At which biaxial strain in the (0001) plane does the maximum zone-centre phonon frequency without LO shift of InP (wurtzite) reach 330.17 cm⁻¹, to within 0.80 cm⁻¹? Calculations with PBEsol in VASP answer the question. The available runs cover -2, -1, 0, +1 and +2 % and nothing in between.

We start at +1 % and obtain 322.40 cm⁻¹. That is too low, and a single run does not show which way to go, so a second run follows at −1 %. It gives 330.08 cm⁻¹. The value meets the target of 330.17 cm⁻¹ within the tolerance. The search is complete after two runs.